**Finding the biaxial strain in the (111) plane that gives PbSe (rock salt) a chosen volume per atom**

We want to find the biaxial strain in the (111) plane at which PbSe (rock salt) has a volume per atom of 29.26 Å³, with a tolerance of 0.02 Å³. To do this, we run PET-MAD-S 1.6 calculations in UPET at several settings. Only a fixed set of settings is available for the runs, namely -1.5, -1, -0.5 and 0 %.

We begin at −1 % and obtain 29.38 Å³. The result so far is too high. Since stretching a crystal usually gives it more volume, the next setting should lie on the side that corrects this, so we ran −1.5 %, which gave 29.25 Å³. This result meets the target within the tolerance, so we stopped the search at this point. For exactly 29.26 Å³, interpolation between the runs points to roughly −1.462 %.